We look for the biaxial strain in the (001) plane at which GaCuSe2 (I-42d) has a volume per atom of 20.84 Å³. A deviation of up to 0.02 Å³ is accepted. Each run is an LDA calculation with GPAW 26.7.0. Only the settings -1.5, -0.75, 0, +0.75 and +1.5 % are available for runs.

We start at 0 %. The result is 20.97 Å³. The search stands at a value that is too high. It is known that stretching a crystal usually gives it more volume. Following that, the next setting is −0.75 %. It gives 20.85 Å³. That is within the tolerance of the target. The search ends here.